Biaxial strain in the (100) plane required for a target density of AlInBiAs (Pmm2)

The biaxial strain in the (100) plane is sought at which AlInBiAs (Pmm2) has a density of 6.13 g/cm³ within 0.01 g/cm³. Each run is a PET-MAD-S 1.6+D3(BJ) calculation in UPET. The choice of setting is restricted to -3, -2, -1 and 0 %.

The search begins at −3 %, giving 6.20 g/cm³. The current value is too high. It is known that stretching a crystal usually lowers its density, so the search moves to −1 % and obtains 6.05 g/cm³.

The last two runs, joined by a straight line, reach the target at about −2.1 %. The run at −2 %, the nearest setting, yields 6.13 g/cm³. The target 6.13 g/cm³ is met within the tolerance, which ends the search after three runs.